Goal: find the biaxial strain in the (001) plane at which the volume per atom of ZrTiPb2O6 (P4mm) reaches 13.474 Å³, within 0.010 Å³. Calculations with PBEsol in VASP answer this. We can run at 0, +0.8, +1.6 and +2.4 %, nothing in between.

Starting at 0 %: 13.422 Å³. Next run: +1.6 %, chosen because the value is too low and stretching a crystal usually gives it more volume. It gives 13.555 Å³. A linear estimate from the last two runs points to about +0.63 %. The closest available setting, +0.8 %, gives 13.477 Å³. Target reached within the tolerance after three runs, so no further runs are needed.